Searching over biaxial strain in the (001) plane for a target mean nearest-neighbour distance in MgGa2GeN4 (Pmm2)

Here we search for one setting. What biaxial strain in the (001) plane brings the mean nearest-neighbour distance of MgGa2GeN4 (Pmm2) to 1.8808 Å? We accept any result within 0.0009 Å. The runs use VASP 6.6.1 with PBEsol. Runs are possible at -2, -1, 0, +1 and +2 %, and at no other setting.

The first run is at 0 %. It gives 1.8857 Å.

So far the value is too high. Since stretching a crystal usually moves its atoms apart, the search moves to -2 %. That run gives 1.8766 Å.

Draw a straight line through the last two runs. It reaches the target at about -1.1 %. The nearest available setting is -1 %. It gives 1.8812 Å.

That is within the tolerance, so the search ends.